The question considered here is which biaxial strain in the (0001) plane brings the minimum direct gap of WMoSe2S2 (P-6m2) to 1.1 eV, to within 0.1 eV. It is answered by calculations in Quantum ESPRESSO 7.5 with PBEsol. Structural relaxation had been carried out beforehand with PBE+D3(BJ), and the resulting structures were used without further change. Runs were possible at -3, -1.5, 0 and +1.5 % only, and the discussion below is confined to these settings.

At 0 %, the initial calculation yields a value of 0.7 eV. The result is too low. Since one run alone does not indicate the direction in which to proceed, a further calculation follows at -3 %, which yields 1.1 eV. This is sufficiently close to the target value of 1.1 eV, and the search ends here.